Among 9 crystals of space group I-4, I looked for one with a minimum direct gap of 1.134 eV to within 0.100 eV, running r2SCAN in the unnamed code on one candidate after the other. Every candidate has a known mean atomic mass, shown in the following table.

| candidate | mean atomic mass (u) |
|---|---|
| ZnCu2GeSe4 | 72.6 |
| ZnCuAgSnS4 | 60.5 |
| ZnCuAgGeS4 | 54.7 |
| ZnCuAgSiS4 | 49.1 |
| Mg2SiSnN4 | 31.4 |
| AlAgSiS4 | 41.6 |
| Be2GeSnAs4 | 63.6 |
| Hf2NbAlO8 | 50.4 |
| LiIn2CuS4 | 53.5 |

In earlier results for crystals of space group I-4, the mean atomic mass and the minimum direct gap mostly move in opposite directions. A higher mean atomic mass therefore points to a smaller minimum direct gap, and that guides the choice. The first candidate is ZnCu2GeSe4, with a minimum direct gap of 0.311 eV. To bring the value up, the next candidate has a lower mean atomic mass: Be2GeSnAs4 (63.6 u). The result is 1.227 eV. That matches the target within the tolerance, so the search stops with this crystal.